Among 12 crystals of four elements, I searched for one whose bulk modulus is 192.0 GPa to within 5.0 GPa. Each candidate was calculated separately with PET-OMAD-S in UPET. For each candidate, the volume per atom from earlier calculations is as follows.

```
candidate,structure,volume per atom (Å³)
Al5SbAs3P,Cm,23.46
Mg4TeSeS2,Cmmm,20.29
HfZnCu2S4,I-4,19.20
Al8CuRuMo2,Pmm2,17.53
LaZnGaPt,R3m,20.74
TiWAsP,Imm2,15.18
AlIn2Bi2P,I-4m2,31.35
PdPt2IrSi4,Pm,14.55
ZrHfNi2Sn2,P-4m2,18.51
Mg2SiSnAs4,I-4,25.42
Ba2Hf2SiCl5,Immm,25.28
YScAl2P4,R-3m,17.97
```

I guide the choice by a trend seen in earlier results for crystals of four elements: those with a larger volume per atom mostly have a lower bulk modulus. Starting candidate: Ba2Hf2SiCl5, result 39.0 GPa. Since the value falls short of the target, I took PdPt2IrSi4, whose volume per atom is smaller at 14.55 Å³. The result was 191.7 GPa. This is the crystal the search was meant to find, and no further candidates need checking.